This entry seeks, among 10 crystals of space group Fm-3m, one with a maximum zone-centre phonon frequency without LO shift of 301 cm⁻¹, within 30 cm⁻¹. The maximum zone-centre phonon frequency without LO shift is calculated for one candidate at a time with PBEsol in GPAW. Below, the volume per atom of each candidate is given as found in earlier calculations.

| candidate | volume per atom (Å³) |
|---|---|
| Ba2HfPbO6 | 15.0 |
| Ca2ZrHfO6 | 13.7 |
| Cs2SnBr6 | 35.1 |
| V3Cr | 12.5 |
| Cs2LiGaCl6 | 25.2 |
| NiW3 | 14.5 |
| Mg2NbAlO6 | 10.8 |
| Na3InF6 | 15.1 |
| Rb2NaAlF6 | 14.3 |
| BaMnF6 | 21.0 |

In earlier results for crystals of space group Fm-3m, crystals whose volume per atom is larger mostly had a lower maximum zone-centre phonon frequency without LO shift. The search follows this rule within the family. The search opens with Rb2NaAlF6, whose maximum zone-centre phonon frequency without LO shift comes out as 561 cm⁻¹. Since the result exceeds the target, BaMnF6 follows, its volume per atom being larger at 21.0 Å³. The result is 612 cm⁻¹. Contrary to the rule of thumb, BaMnF6 lands further from the target. Other factors besides volume per atom play a part. With the result too high, Cs2LiGaCl6 is chosen for its larger volume per atom of 25.2 Å³. It returns 286 cm⁻¹. That value meets the target of 301 cm⁻¹, so this crystal is the one looked for.